# Adjusting biaxial strain in the (001) plane to set the volume per atom of Mg2TiO4 (Imma)

For Mg2TiO4 (Imma), the biaxial strain in the (001) plane giving a volume per atom of 10.55 Å³, within 0.02 Å³, was sought. The runs used PBEsol in VASP 6.6.1. Runs were available for -1.5, 0, +1.5 and +3 %, and only for these.

At 0 %, the starting point, the result was 10.69 Å³. It is known that stretching a crystal usually gives it more volume. With the value too high, -1.5 % was chosen next and gave 10.55 Å³. The search ended here, since the result was within the tolerance.